### The biaxial strain in the (010) plane at which TaNbO5 (Pm) attains a prescribed band gap

The target is a band gap of 1.695 eV for TaNbO5 (Pm), with a tolerance of 0.020 eV. The biaxial strain in the (010) plane is varied between runs, each calculated with PBE in VASP 6.6.1. At settings other than -1.2, 0, +1.2 and +2.4 %, no runs could be done.

The calculation at 0 % serves as a starting point and gives 1.734 eV. The result exceeds the target, and one run alone does not show which way the setting should change. A second run at -1.2 % gives 1.682 eV. This result is close enough to the target of 1.695 eV, so the search stops here, after two runs in total. Interpolating between the calculated points, exactly 1.695 eV would be reached at about -0.90 %.